We wish to identify which of 10 crystals that contain oxygen comes within 0.010 mₑ of an effective electron mass of 0.407 mₑ. Each candidate is calculated separately in FLEUR MaX-R8.1 with LDA. These calculations start from crystal structures that had been relaxed with r2SCAN.

For each candidate, the minimum direct gap is known from earlier calculations and is shown below.

| candidate | structure | minimum direct gap (eV) |
|---|---|---|
| Sr2SiO4 | I4/mmm | 4.47 |
| PbZrO3 | cubic perovskite | 2.34 |
| ZrO2 | fluorite | 3.66 |
| InSb2BrO4 | P4/mmm | 1.72 |
| BaO | rock salt | 1.91 |
| ZrHfPb2O6 | Fm-3m | 2.31 |
| SrTiO3 | cubic perovskite | 2.13 |
| CaZrO3 | cubic perovskite | 3.52 |
| La2YAl3O9 | P-3m1 | 3.41 |
| LiYO2 | P6_3/mmc | 3.30 |

Within crystals that contain oxygen, earlier results show that the effective electron mass is mostly larger when the minimum direct gap is larger. This observation guides the choice that follows.

We begin with InSb2BrO4. Its effective electron mass comes out as 0.242 mₑ.

Because this is too low, the next run is for PbZrO3, a crystal with a larger minimum direct gap (2.34 eV). It yields 0.269 mₑ.

The result falls short of the target. Following the rule of thumb, we move to a larger minimum direct gap and calculate La2YAl3O9, whose minimum direct gap is 3.41 eV. The result is 0.516 mₑ.

Assuming a straight line through the two most recent points, the target should correspond to a minimum direct gap of about 2.94 eV. We therefore calculate LiYO2, whose minimum direct gap of 3.30 eV is closest, and obtain 0.492 mₑ.

At this point the search has no crystal to propose. With 0.407 mₑ as the goal, the results so far and the rule we followed indicate a minimum direct gap between 2.34 eV and 3.30 eV for the wanted crystal. None of the remaining candidates has a value in that range. For reference, the closest result was that of LiYO2, at 0.492 mₑ.